## Search over pressure for a target mean nearest-neighbour distance of Ti2AlCu (Cmmm)

Target: a mean nearest-neighbour distance of 2.681 Å (within 0.002 Å) for Ti2AlCu (Cmmm). The pressure is varied and each setting is calculated with r2SCAN in VASP 6.6.1. Calculations are available only at 0, 2, 4 and 6 GPa.

Starting at 0 GPa, the run gives 2.700 Å. The value so far is too high. Since pressure usually brings the atoms closer together, the next run uses 4 GPa, which gives 2.673 Å. Drawing a straight line through the last two runs puts the target near 2.8 GPa. The closest available setting is 2 GPa, which gives 2.685 Å. No available setting meets the target. The neighbouring settings 2 GPa and 4 GPa bracket 2.681 Å, yet both results fall outside the tolerance. Setting 2 GPa comes closest with 2.685 Å, and linear interpolation places the target near 2.7 GPa.